## Si3CO8 (C2): finding the biaxial strain in the (001) plane that gives a chosen minimum direct gap

Using PBE+D3 in GPAW, I searched for the biaxial strain in the (001) plane that brings the minimum direct gap of Si3CO8 (C2) to 5.971 eV, within 0.006 eV. All structures come from an earlier relaxation with PBEsol, and I used them as they were. The settings are limited to -1.5, -0.75, 0, +0.75 and +1.5 %, so any run has to use one of them.

At 0 %, the first run gave 6.044 eV.
The result lies above the target, but one run says nothing about the direction, so I added a run at -1.5 %. That gave 6.103 eV.
Drawing a straight line through the last two results, I expected the target near +1.86 %. The closest setting I could use was +1.5 %, which gave 5.975 eV.
Since this lies within the tolerance, no further runs were needed. The search took three runs in total.